### In search of the right biaxial strain in the (0001) plane: the volume per atom of Li2TaNbO6 (R3)

Calculations with PBE, performed in SIESTA, are used to locate the biaxial strain in the (0001) plane at which Li2TaNbO6 (R3) has a volume per atom of 12.134 Å³, within 0.050 Å³. Within this study, a crystal can be computed at 0, +1.5, +3 and +4.5 % only.

The first run, at 0 %, gives 11.496 Å³. It is well established that stretching a crystal usually gives it more volume. As the current result was too low, the setting +3 % was the sensible next choice, and it returned 12.102 Å³. With this result inside the tolerance, the search is complete after two runs.